**Finding a crystal with a wanted band gap among crystals of space group Fd-3m**

This search goes through 13 crystals of space group Fd-3m to find one with a band gap of 0.83 eV, within 0.10 eV. The band gap is calculated with WC in Quantum ESPRESSO, one candidate at a time. From earlier calculations we already know the mean nearest-neighbour distance of each candidate. The table lists them.

| candidate | mean nearest-neighbour distance (Å) |
|---|---|
| Sn3N4 | 2.132 |
| Zr3N4 | 2.126 |
| Si3N4 | 1.810 |
| CsAlO2 | 2.161 |
| Ge3N4 | 1.929 |
| Hf3N4 | 2.104 |
| Co | 2.398 |
| ScAl | 2.909 |
| Pd | 2.693 |
| KAlO2 | 2.135 |
| RbAlO2 | 2.143 |
| Cu | 2.471 |
| LiAl | 2.740 |

For crystals of space group Fd-3m, earlier results show a common pattern: when the mean nearest-neighbour distance is larger, the band gap is mostly smaller. Let's use that to pick candidates.

To start, we calculate Zr3N4 and obtain 0.50 eV. That falls short, so the next candidate is Hf3N4, with a smaller mean nearest-neighbour distance of 2.104 Å. Its result is 0.83 eV. That value is close enough to the target of 0.83 eV, and this crystal is the one the search was after. It took two runs.